# Search over strain along [100] under uniaxial stress for a target transverse strain of NiWMo2 (Cmm2)

The question is which strain along [100] under uniaxial stress brings the transverse strain of NiWMo2 (Cmm2) to 0.64 % within 0.06 %. It is answered by runs with PBE in CP2K 2026.2. Results can be obtained at -1.6, -0.8, +0.8 and +1.6 % only.

The first run is at +1.6 % and gives -0.62 %. So far the value is too low. It is known that a crystal that is stretched in one direction usually shrinks across it. This points to -0.8 % as the next setting. The result is 0.31 %. A linear estimate from the last two runs puts the target at about -1.65 %. The closest setting on offer is -1.6 %. It gives 0.63 %. This lies within the tolerance. The search ends after three runs.

The table lists each run described above, in order.

| strain (%) | transverse strain (%) |
|---|---|
| 1.6 | -0.62 |
| -0.8 | 0.31 |
| -1.6 | 0.63 |